For ZnSe (P6_3mc), the aim is a band gap of 1.041 eV, within 0.020 eV, by adjusting the biaxial strain in the (0001) plane. Each run is calculated with PBEsol in VASP. Runs could be performed at 0, +1.2, +2.4 and +3.6 % and at no other settings.

The initial run at 0 % yields 1.255 eV.

The value from the first run, made at an extreme setting, exceeds the target. With the search thus confined to one side, +2.4 % follows and gives 1.043 eV. With this value inside the tolerance, no further runs are needed.